We look for a crystal with a work function of 4.0 eV, within 0.1 eV, among 13 films with (110) faces that contain copper, calculating one candidate after another with PBEsol in Quantum ESPRESSO 7.5. Previous calculations supply the mean nearest-neighbour distance of all the candidates, gathered in the table below.

```
candidate,crystal structure,film,mean nearest-neighbour distance (Å)
AlGa2InCu2(110),–,"8 Å, In at the surface",2.490
Cu2AuSn(110),Cmcm,10.0 Å,2.593
ScInCu2(110),Heusler,4.5 Å,2.660
ZnNi2Cu(110),Heusler,8.0 Å,2.417
Ti2CuAg(110),P4mm,6.7 Å,2.606
HfTiCuRu(110),P4mm,8.8 Å,2.579
Al2Cu(110),antifluorite,4.0 Å,2.457
CoCuAg2(110),P4mm,3.8 Å,2.457
AlCu(110),P4/mmm,7.9 Å,2.549
ZnCu(110),CsCl type,10.3 Å,2.499
Al3Cu(110),P4/mmm,7.9 Å,2.593
FeCu3(110),–,"10 Å, Fe at the surface",2.488
TiCu2AgW(110),I4mm,7.7 Å,2.578
```

Looking at earlier results for films with (110) faces that contain copper, a larger mean nearest-neighbour distance generally comes with a smaller work function. This trend, limited to films with (110) faces that contain copper, shapes the search.

We start with HfTiCuRu(110), which gives 4.2 eV. Too high, so we turn to a larger mean nearest-neighbour distance, choosing Ti2CuAg(110) (2.606 Å), which gives 4.4 eV. The result for Ti2CuAg(110) moved away from the target, against the rule of thumb, so the mean nearest-neighbour distance is not all that counts. The search goes on. Since the value is above the target, a crystal with a larger mean nearest-neighbour distance comes next. ScInCu2(110), whose mean nearest-neighbour distance is 2.660 Å, yields 4.0 eV. At 4.0 eV, ScInCu2(110) is close enough to 4.0 eV, so the search ends after three runs.